For WMoS4 (P-6m2), I searched for the biaxial strain in the (0001) plane that gives a volume per atom of 17.40 Å³ within 0.08 Å³, using calculations with LDA in Quantum ESPRESSO. I could only run the calculations at -3, -1.5, 0, +1.5 and +3 %.

I began with a run at +3 %, which gave 17.83 Å³.

The value so far was too high. Since stretching a crystal usually gives it more volume, I moved to +1.5 %, which gave 17.42 Å³. Since this lies within the tolerance, I took it as the final result and stopped.